You wanted to know what biaxial strain in the (001) plane brings the mean nearest-neighbour distance of Tl2ICl (Amm2) to 3.159 Å, give or take 0.001 Å. I ran rev-vdW-DF2 calculations in VASP to find out. I should mention that I'm limited to -2.4, -1.6, -0.8 and 0 %, and runs at any other setting aren't possible.

The first run, at 0 %, gave 3.141 Å. The first run used a setting at one end of the range, and its result was too low. That leaves only the settings on one side, so I tried −0.8 % next, which gave 3.146 Å. Drawing a straight line through the last two results gives about −2.88 % for the target. The closest setting I could use was −2.4 %, and there the result was 3.159 Å. That falls within the tolerance, so no further runs were needed.